**The formation energy across crystals that contain boron: a search for one value**

The task: find, among 12 crystals that contain boron, a crystal whose formation energy is −0.584 eV/atom, within 0.040 eV/atom. Each candidate gets its own PBE+D3(BJ) calculation in CP2K. We already know the volume per atom of each candidate from previous calculations. The values are as follows.

\begin{tabular}{lr}
\hline
candidate & volume per atom (Å³) \\
\hline
MgB2H8 (P-3m1) & 9.04 \\
InB4P5 (Cm) & 13.59 \\
GaCu2BSe4 (I-4) & 19.40 \\
BN (zinc blende) & 5.88 \\
GaB3As2N2 (Cm) & 13.01 \\
InBAsN (R3m) & 15.06 \\
AlIn4B3Sb4As4 (Imm2) & 24.55 \\
Ba3B (P6\_3/mcm) & 47.89 \\
AlInBAs3 (Cm) & 21.04 \\
AlBAsN (R3m) & 12.35 \\
B4Sb3As (Amm2) & 16.97 \\
BAs (zinc blende) & 13.63 \\
\hline
\end{tabular}

Among crystals that contain boron, a larger volume per atom mostly goes with a higher formation energy, according to earlier results. This guides our next pick.

Our first choice, InB4P5, yields −0.199 eV/atom. That is too high, so we turn to a crystal with a smaller volume per atom: BN, with 5.88 Å³. It gives −1.340 eV/atom. A straight line through the last two results puts the target at a volume per atom of about 10.99 Å³. Of the candidates left, AlBAsN comes nearest (12.35 Å³), and it gives −0.602 eV/atom. AlBAsN gives −0.602 eV/atom, which meets the target of −0.584 eV/atom.